The biaxial strain in the (110) plane that brings the band gap of Ba2TiSnO6 (P4/mmm) to 2.63 eV ± 0.02 eV is sought, using SCAN in VASP 6.6.1. All structures had been relaxed with r2SCAN before these calculations. Permitted settings for the runs are -2, -1, 0, +1 and +2 %. Intermediate values are not available.

Run 1 is at 0 %: 2.91 eV. The value is above target. To find the direction, the next run is at +2 %: 2.63 eV. That meets the target within the tolerance. The search stops here after two runs.